Here we search for the biaxial strain in its plane at which the minimum direct gap of As2Se3 (single layer) equals 1.28 eV to within 0.01 eV, using GLLB-SC in GPAW. The crystal structures used here had been relaxed beforehand with r2SCAN. Calculations are only available at the following settings: -1.2, 0, +1.2 and +2.4 %.

We start at -1.2 %, which gives 1.50 eV. A first run at the outermost setting gave a value that was too high. The only way to go from there is toward the other end, so we tried 0 % next and got 1.43 eV. Following a straight line through the last two runs, the target falls at about +2.6 %. So the next run is at +2.4 %, the nearest available setting, giving 1.28 eV. That is within the tolerance, so the search stops here.